# Matching a target transverse speed of sound within a set of crystals of space group Pm

Which of 8 crystals of space group Pm has a transverse speed of sound of 2.19 km/s, within 0.06 km/s? The transverse speed of sound is calculated with SevenNet-l3i5 in SevenNet for one candidate at a time. Previously calculated mean nearest-neighbour distances of the candidates are as follows.

```
candidate,mean nearest-neighbour distance (Å)
AlIn3N4,2.04
V2W3C2N3,2.14
Pd3PtGe4,2.51
ZnCd5Se5S,2.60
TiCo2IrSi4,2.39
Si3Ge11Sn2,2.48
Mg3CdNi2Te6,2.65
NiPd3Si3Ge,2.42
```

For crystals of space group Pm, earlier results indicate that transverse speeds of sound mostly fall as mean nearest-neighbour distances rise. Candidates are chosen accordingly.

The search begins with Pd3PtGe4, which gives 1.55 km/s. Below target. TiCo2IrSi4, whose mean nearest-neighbour distance is smaller at 2.39 Å, gives 2.48 km/s. Linear estimate: target at mean nearest-neighbour distance ≈ 2.43 Å. The closest remaining candidate, NiPd3Si3Ge at 2.42 Å, gives 2.08 km/s. No remaining candidate has a mean nearest-neighbour distance between 2.39 Å and 2.42 Å, the range implied by the results so far and by the search rule. The search therefore ends without a match. Closest value: 2.08 km/s, for NiPd3Si3Ge.